The shear modulus of crystals that contain zinc and the choice of a candidate

One at a time, candidates from 8 crystals that contain zinc are calculated with MACE-MPA-0 in MACE until one shows a shear modulus of 54 GPa, within 1 GPa. The table below lists the volume per atom of each candidate, taken from calculations made earlier.

```json
[
  {"candidate": "Mg2Zn5CdO8", "structure": "Cm", "volume per atom (Å³)": 12.9},
  {"candidate": "Zn4CdO5", "structure": "Imm2", "volume per atom (Å³)": 13.2},
  {"candidate": "ZnTe", "structure": "rock salt", "volume per atom (Å³)": 23.9},
  {"candidate": "Ti2ZnPt", "structure": "P4mm", "volume per atom (Å³)": 15.5},
  {"candidate": "ZnAu", "structure": "CsCl type", "volume per atom (Å³)": 16.2},
  {"candidate": "Mg3ZnSi4O12", "structure": "C2", "volume per atom (Å³)": 11.4},
  {"candidate": "La4Zn8As3PC4", "structure": "I4mm", "volume per atom (Å³)": 18.9},
  {"candidate": "Zn5SeS4", "structure": "Cm", "volume per atom (Å³)": 20.9}
]
```

Since earlier results for crystals that contain zinc mostly pair a larger volume per atom with a lower shear modulus, the candidates are chosen accordingly.

The search starts with Ti2ZnPt, which gives 51 GPa.

The result is too low. The next candidate therefore has a smaller volume per atom: Zn4CdO5, at 13.2 Å³, which gives 35 GPa.

Against the rule of thumb, Zn4CdO5 moved the value away from the target. The volume per atom alone does not decide the result, and the search continues. To raise the value, a crystal with a smaller volume per atom is needed. Mg3ZnSi4O12, with 11.4 Å³, gives 54 GPa.

With this result the search is complete after three runs, and this crystal is the one sought.